Screening films with (10-10) faces by ionisation energy

The task was to find, among 9 films with (10-10) faces, one whose ionisation energy was 5.853 eV within 0.060 eV. Candidates were calculated one at a time with PBE+D3(BJ) in GPAW 26.7.0. The structures had been relaxed beforehand with PBE.

The table below lists the band gap of each candidate from earlier calculations.

| candidate | crystal structure | film | band gap (eV) |
|---|---|---|---|
| Mg2TeSe(10-10) | – | 7 Å, Se at the surface | 1.62 |
| InP(10-10) | wurtzite | 14.6 Å | 0.89 |
| Mg2TeS(10-10) | – | 7 Å, S at the surface | 1.49 |
| Zn4TeS3(10-10) | – | 13 Å, Te at the surface | 0.76 |
| ZnS(10-10) | – | 13 Å, S at the surface | 2.17 |
| LiZnSb(10-10) | P6_3mc | 15.5 Å | 0.34 |
| GaP(10-10) | wurtzite | 13.5 Å | 1.40 |
| GeC(10-10) | wurtzite | 11.3 Å, H-capped | 2.59 |
| MgTe(10-10) | wurtzite | 4.0 Å | 2.86 |

Earlier results for films with (10-10) faces showed that those with a larger band gap mostly had a higher ionisation energy, and this guided the choice.

We started with GaP(10-10), which gave 5.256 eV. Since the result was too low, we chose ZnS(10-10), with a larger band gap of 2.17 eV. It gave 6.019 eV. The result was above the target, so Mg2TeSe(10-10) came next, at a smaller band gap of 1.62 eV. It gave 5.821 eV. This was the crystal the search had been looking for, found after three runs.